The 10 films with (001) faces are searched for an electron affinity of 2.1 eV, within 0.2 eV, by calculating one candidate at a time with PBEsol in CP2K. The crystal structures were relaxed beforehand with r2SCAN. Values of band gap for the candidates, taken from earlier calculations:

```
candidate	crystal structure	film	band gap (eV)
YNbO4(001)	P2/c	10.5 Å	3.5
Si3Ge2(001)	C2/m	5.4 Å, H-capped	2.2
NbNiO4(001)	P2/c	9.9 Å	0.3
SrZrO3(001)	Pnma	11.5 Å	3.8
ZnSi2SnO6(001)	C2/c	5.1 Å	4.0
OsS2(001)	Pa-3	5.6 Å	0.7
Sr2PdO3(001)	Immm	12.7 Å	0.2
HfO2(001)	P4_2/mnm	9.6 Å	4.0
RuS2(001)	Pa-3	11.2 Å	0.9
HfMoN2O2(001)	C2/m	13.0 Å	1.2
```

Among films with (001) faces, those with a larger band gap have mostly had a smaller electron affinity in earlier results, and the choice of candidates follows this.

The first candidate is Sr2PdO3(001), with an electron affinity of 2.6 eV. This is too high, so a crystal with a larger band gap comes next: OsS2(001), with 0.7 eV. It gives 4.1 eV. With OsS2(001), the result moves away from the target despite its band gap. The search proceeds. Since the value is too high, the search moves to a larger band gap: Si3Ge2(001) (2.2 eV), giving 3.1 eV. The last two results, joined by a straight line, reach the target at a band gap of about 3.7 eV. Of the remaining crystals, SrZrO3(001) with 3.8 eV is closest. It gives 2.0 eV. The value falls inside the tolerance, so the search stops with this crystal.